Picking out one of the crystals that contain iridium by its volume per atom

Using PBEsol in VASP 6.6.1, we calculate the volume per atom of 10 crystals that contain iridium one at a time until one reaches 14.39 Å³, within 0.20 Å³.

For each candidate, the table gives the known mean atomic mass.

```
candidate              mean atomic mass (u)
Sc3IrC4 (Immm)                           47
NbAlCoIr (P4mm)                          93
ZrIrSb (half-Heusler)                   135
VNi2Ir3SiGe2 (Pm)                       102
SrGa2Ir3 (P6/mmm)                       134
AlCo2Ir (P4/mmm)                         84
IrO2 (I4_1/amd)                          75
Sc3Ir2RuP3 (Amm2)                        79
NbAlIr2 (P4/mmm)                        126
Al2RhIr (P4/mmm)                         87
```

Among crystals that contain iridium, a higher mean atomic mass mostly goes with a larger volume per atom, according to earlier results. This guides our next pick.

We begin the search with IrO2 and obtain 12.15 Å³.

Since the value lies below the target, we move to a higher mean atomic mass and take NbAlCoIr, at 93 u. It yields 13.51 Å³.

The last two results, on a straight line, place the target at a mean atomic mass near 105 u. VNi2Ir3SiGe2 lies closest with 102 u and gives 13.35 Å³.

The value for VNi2Ir3SiGe2 departs from the target, against expectation. We keep in mind that the mean atomic mass is only a guide, and go on. We need a higher value, so we choose NbAlIr2, with a higher mean atomic mass of 126 u. Its result is 14.47 Å³.

This is the crystal we are looking for, so the search stops here.